# A crystal with a chosen maximum zone-centre phonon frequency without LO shift among crystals that contain arsenic

Which of 8 crystals that contain arsenic has a maximum zone-centre phonon frequency without LO shift of 354 cm⁻¹, within 10 cm⁻¹? We calculate the maximum zone-centre phonon frequency without LO shift for one candidate at a time, using PBE in VASP. The table below lists the mean nearest-neighbour distance of each candidate. These values come from earlier calculations.

```
candidate,mean nearest-neighbour distance (Å)
Al2AsP (R-3m),2.57
SrNbAsO6 (P312),1.97
Ru2AsP (Pmc2_1),2.33
NaAsF4 (R-3m),2.18
Al2In2SbAs2P (C2),2.51
PdAs2O6 (P-31m),1.91
WAs2 (I4/mmm),2.68
In3AsP2 (Imm2),2.60
```

The choice was guided by earlier results for crystals that contain arsenic. In that group, those with a larger mean nearest-neighbour distance mostly have a lower maximum zone-centre phonon frequency without LO shift.

For In3AsP2, the first candidate, we get 308 cm⁻¹.

This is too low. So we pick a crystal with a smaller mean nearest-neighbour distance: Al2In2SbAs2P, with 2.51 Å. It gives 394 cm⁻¹.

A linear estimate from the last two results gives a mean nearest-neighbour distance of about 2.55 Å. Al2AsP is the closest of the remaining candidates, with 2.57 Å. It gives 317 cm⁻¹.

At this point no candidate is left to try in the expected range. The search rule and the earlier results put the mean nearest-neighbour distance of the wanted crystal between 2.51 Å and 2.57 Å. The closest we found was Al2AsP, at 317 cm⁻¹. The search ends without a crystal that fits.